The task: find which of 9 films with (10-10) faces reaches a surface energy of 1.3 J/m², within 0.1 J/m², calculating one candidate at a time with PBE in VASP 6.6.1.

For each candidate, the mean nearest-neighbour distance is known from earlier calculations:

| candidate | crystal structure | film | mean nearest-neighbour distance (Å) |
|---|---|---|---|
| HfTiC2(10-10) | R-3m | 5.5 Å | 2.0452 |
| Zr2AlN(10-10) | P6_3/mmc | 5.6 Å | 2.3480 |
| CrGeTe2(10-10) | P-3m1 | 7.2 Å | 2.7998 |
| MgCd2Se3(10-10) | P6_3mc | 3.8 Å | 2.5670 |
| NbN(10-10) | NiAs type | 5.2 Å | 2.1321 |
| Al3Ga3Sb3As2P(10-10) | P31m | 18.8 Å | 2.4960 |
| Al3Ni2(10-10) | P-3m1 | 7.0 Å | 2.3806 |
| Al5Mo(10-10) | P6_322 | 12.8 Å | 2.6984 |
| TaSiC2(10-10) | P6_3mc | 8.3 Å | 1.9177 |

Among films with (10-10) faces, a larger mean nearest-neighbour distance mostly goes with lower values of surface energy, according to earlier results. The search uses this.

The first candidate is Al3Ni2(10-10), with a surface energy of 2.1 J/m². This is above the target. A candidate with a larger mean nearest-neighbour distance should help, and Al5Mo(10-10) has one, at 2.6984 Å. Its result is 1.9 J/m². This is more than the target, which points toward a larger mean nearest-neighbour distance. CrGeTe2(10-10), with 2.7998 Å, gives 0.2 J/m². For a target of 1.3 J/m², the search rule and the results so far narrow the mean nearest-neighbour distance to between 2.6984 Å and 2.7998 Å. No untried candidate lies in this interval, so the search stops here. The closest result remains 1.9 J/m², for Al5Mo(10-10).